Searching crystals that contain strontium for the desired elastic constant C44

Among 11 crystals that contain strontium, the one with an elastic constant C44 of 122.00 GPa, within 4.00 GPa, was sought by calculating one candidate after another with PBEsol in VASP.

For each candidate, the formation energy is already known from previous calculations and is shown below.

| candidate | structure | formation energy (eV/atom) |
|---|---|---|
| SrRh2 | cubic Laves | −0.197 |
| CsSr2AsCl2 | P-6m2 | −1.701 |
| Sr2VAlO6 | Fm-3m | −2.976 |
| Sr2HfFeO6 | Fm-3m | −2.780 |
| BaSrTi2O6 | Fm-3m | −3.243 |
| SrMgGe | half-Heusler | −0.441 |
| Sr2Bi | I4/mmm | −0.795 |
| SrMnO3 | cubic perovskite | −2.354 |
| SrAuO2 | P4/mmm | −1.506 |
| SrGa2Pt3 | P6/mmm | −0.866 |
| SrCa2F6 | P-3m1 | −3.954 |

The choice of candidates was guided by a trend seen earlier for crystals that contain strontium: where the formation energy is higher, the elastic constant C44 is mostly lower.

Starting with Sr2HfFeO6, the calculation yields 92.47 GPa. Since the result lies below the target, the next candidate has a lower formation energy. It is BaSrTi2O6, at −3.243 eV/atom, and it gives 121.29 GPa. The value is close enough to 122.00 GPa to identify this crystal as the one sought, after two runs.